### Search over pressure for a chosen minimum direct gap of MgZnSe2 (R3m)

For MgZnSe2 (R3m) I look for the pressure that brings the minimum direct gap to 1.654 eV, give or take 0.020 eV, using PBEsol in VASP. My calculations are restricted to 0, 1.5, 3, 4.5 and 6 GPa, so the answer has to come from those runs.

I start at 0 GPa, which gives 1.563 eV.

With the first run at an end of the range and its value too low, only settings on one side remain. I tried 1.5 GPa and got 1.655 eV.

The run at 1.5 GPa gives 1.655 eV, which meets the target. I stop here after two runs.